Calculations with GFN1-xTB in tblite 0.8.0 are used to find the strain along [0001] under uniaxial stress at which the volume per atom of Al3GaAsP3 (R3m) comes to 21.805 Å³, to within 0.020 Å³. Calculations are available only at 0, +1, +2 and +3 %.

The search begins at +2 %, where the result is 21.938 Å³. So far the result is too high. It is known that stretching a crystal usually gives it more volume. The search therefore moves to 0 %, and the result there is 21.678 Å³. A straight line through the two most recent results suggests the target near +1.0 %. The closest available setting is at +1 %, and there the value is 21.804 Å³. This is within the tolerance of the target, and the search ends here.